# Finding a target mean nearest-neighbour distance among crystals with the cubic perovskite structure that contain oxygen

This page records a search among 14 crystals with the cubic perovskite structure that contain oxygen for a mean nearest-neighbour distance of 2.107 Å, within 0.008 Å. Each candidate is calculated in turn with vdW-DF-C09 in SIESTA 5.4.2. The table below gives the known mean atomic mass of every candidate.

```
candidate  mean atomic mass (u)
SrFeO3                    38.29
YGaO3                     41.33
LaGaO3                    51.33
SrCoO3                    38.91
BaPbO3                    78.51
BaNbO3                    55.65
BaSnO3                    60.81
RbNbO3                    45.27
SrSnO3                    50.87
BaTiO3                    46.64
PbZrO3                    69.28
BaMoO3                    56.26
SnPbO3                    74.78
SrTiO3                    36.70
```

Previous calculations on crystals with the cubic perovskite structure that contain oxygen mostly show a larger mean nearest-neighbour distance for those with a higher mean atomic mass. The search was guided accordingly.

First, PbZrO3 is tried, giving 2.250 Å.

Since the value is too high, a lower mean atomic mass is looked for. RbNbO3 (45.27 u) is chosen and gives 2.182 Å.

The value lies above the target, and a candidate with a lower mean atomic mass is taken: SrTiO3 (36.70 u), which gives 2.112 Å.

With this, the sought crystal is found, and no further candidates were calculated.